### Determination of the pressure yielding a specified density for BeSe (NiAs type)

The question is at which pressure the density of BeSe (NiAs type) comes to 5.10 g/cm³, within 0.02 g/cm³. It was answered by calculations with GFN1-xTB using tblite. Runs are restricted to the settings 0, 2, 4, 6 and 8 GPa.

The first run, at 0 GPa, gave 4.83 g/cm³.

The result up to this point was too low. This, together with the fact that pressure raises the density, led to 2 GPa being calculated next, and 4.92 g/cm³ was obtained.

By a linear estimate, the target is reached at about 6.0 GPa. The run at the nearest setting, 6 GPa, yielded 5.09 g/cm³.

The value agrees with the target of 5.10 g/cm³ within the tolerance, and the search was therefore stopped after three runs.